Calculations with MS2, performed in VASP, are used to find the biaxial strain in the (111) plane at which GaAs (zinc blende) has an in-plane stress of -6.1 GPa, allowing a deviation of 0.5 GPa. Calculations are available only at the settings -3, -1.5, +1.5 and +3 %.

At +1.5 %, the first calculation yields 2.4 GPa. It is established that more stretching needs more tensile stress. Since the value so far is too high, the search moved to -3 %, where the calculation gave -6.1 GPa. This is close enough to the target of -6.1 GPa, and the search stops.